Finding a crystal with a given formation energy among crystals that contain zirconium

Our goal is a crystal with a formation energy of −0.548 eV/atom, allowing 0.100 eV/atom either way. There are 9 crystals that contain zirconium to choose from, and each calculation, done with PBEsol in VASP 6.6.1, covers one of them. From earlier calculations we already know the mean nearest-neighbour distance of every candidate:

```
candidate      structure  mean nearest-neighbour distance (Å)
ZrNi6Si6          P6/mmm                               2.3689
ScZr2N3             Immm                               2.2515
ZrCuSn2           P4/nmm                               2.7863
ZrHfTi2N4             Cm                               2.1390
Zr4HfCN4             R3m                               2.2659
ZrHf2TiO8             P1                               2.0063
Ca2ZrSnO6            R3m                               2.0908
ZrTi2TaSi4Ge4       C222                               2.5893
Zr3GeO8            P-4m2                               2.0131
```

Earlier results for crystals that contain zirconium show that those with a larger mean nearest-neighbour distance mostly have a higher formation energy. We use this to guide the choice. Starting with Ca2ZrSnO6, we get −2.769 eV/atom. Since the result is too low, ZrTi2TaSi4Ge4 comes next. Its mean nearest-neighbour distance of 2.5893 Å is larger. The calculation gives −0.545 eV/atom. So this crystal is the one we were looking for.